For NaBiS2 (I4_1/amd), find the biaxial strain in the (001) plane at which the density comes to 5.280 g/cm³ within 0.010 g/cm³. Each run is a calculation with PBEsol in the unnamed code. Results can be obtained for 0, +1, +2 and +3 %, and for no other settings.

The first run, at 0 %, gives 5.357 g/cm³. So far the result is too high, and stretching a crystal usually lowers its density. This points to +1 % as the next setting. It gives 5.273 g/cm³.

That result is close enough to the target of 5.280 g/cm³, and the search stops after two runs. By interpolation, the setting for exactly 5.280 g/cm³ is about +0.92 %.